# Screening crystals that contain gallium for a target transverse speed of sound

9 crystals that contain gallium are candidates. Goal: transverse speed of sound 2.311 km/s within 0.040 km/s. The transverse speed of sound of each is computed in turn with PET-MAD-S 1.6 in UPET. For each candidate, the mean nearest-neighbour distance is already available from earlier calculations. Values are listed below.

| candidate | mean nearest-neighbour distance (Å) |
|---|---|
| Al2GaSb2As (Cm) | 2.538 |
| LuAl2GaS6 (R3) | 2.408 |
| GaIn3SbP3 (Pm) | 2.508 |
| Al4Ga2AsN5 (Cm) | 1.952 |
| Ga4InAsP4 (R3m) | 2.387 |
| Ga2InSbAs2 (Imm2) | 2.524 |
| Ga2In3N5 (Imm2) | 2.016 |
| Al2Ga3InSb6 (Cm) | 2.672 |
| Ga4InAs4N (R3m) | 2.317 |

The choice relies on earlier results for crystals that contain gallium: where the mean nearest-neighbour distance is larger, the transverse speed of sound is mostly lower.

1. The search begins with Ga4InAs4N, which gives 2.748 km/s.
2. A candidate with a larger mean nearest-neighbour distance should bring the value down. The next one is LuAl2GaS6, whose mean nearest-neighbour distance is 2.408 Å, and it gives 2.815 km/s.
3. LuAl2GaS6 moves the value away from the target. The rule of thumb fails here, and mean nearest-neighbour distance is not the only factor. The search continues. A candidate with a larger mean nearest-neighbour distance should bring the value down. The next one is Al2GaSb2As, whose mean nearest-neighbour distance is 2.538 Å, and it gives 2.657 km/s.
4. Above target. Al2Ga3InSb6, whose mean nearest-neighbour distance is larger at 2.672 Å, gives 2.325 km/s.

This crystal is the one sought. Search complete.